**Adjusting pressure to reach a chosen density in Mo (bcc)**

Question: at which pressure does the density of Mo (bcc) reach 10.43 g/cm³, within 0.07 g/cm³? Calculations with PBE in the unnamed code are used to find out. The available settings are -2, -1, 0, 1.8, 4.2, 9, 18, 30 and 60 GPa, and no others can be run.

Starting at 0 GPa, the calculation gives 10.09 g/cm³. Current value too low. As pressure raises the density, 18 GPa is the setting to try now. It gives 10.72 g/cm³.

Drawing a straight line through the two latest results points to roughly 9.7 GPa. At 9 GPa, the nearest setting, the value is 10.42 g/cm³. Close enough to 10.43 g/cm³. Stopped after three runs.

In the order they were carried out, the runs were as follows.

```
pressure (GPa),density (g/cm³)
0,10.09
18,10.72
9,10.42
```